A search among crystals that contain tungsten for a given volume per atom

The goal is a volume per atom of 17.372 Å³, within 0.300 Å³, among 11 crystals that contain tungsten. The candidates are calculated one by one with r2SCAN+rVV10 in VASP.

We already have the mean atomic mass for all candidates, and it is listed here.

```
candidate	structure	mean atomic mass (u)
TiWO5	I4mm	44.53
NbW3Se8	P-6m2	106.35
W2SeS3	P3m1	90.47
WSe3	P4/nmm	105.19
VWS4	P-6m2	60.50
WMoTe2SeS	P3m1	107.67
WMo3Te8	Pmm2	124.37
NbW2MoSe8	Pmm2	99.03
W2Se3S	P2_1/m	106.11
HfNbW2Se8	Pmm2	105.90
WTeS	P6_3mc	114.50
```

To pick candidates, we rely on what earlier results for crystals that contain tungsten show: those with a higher mean atomic mass mostly also have a larger volume per atom.

The search begins with WSe3, at 33.479 Å³. The target lies below this value. The next crystal should have a lower mean atomic mass, and VWS4, at 60.50 u, is chosen. Its result is 17.843 Å³. Because the result is too high, we choose TiWO5 next, whose mean atomic mass of 44.53 u is lower. Its value is 17.345 Å³. That matches the target of 17.372 Å³ closely enough, and this crystal is the one the search was after.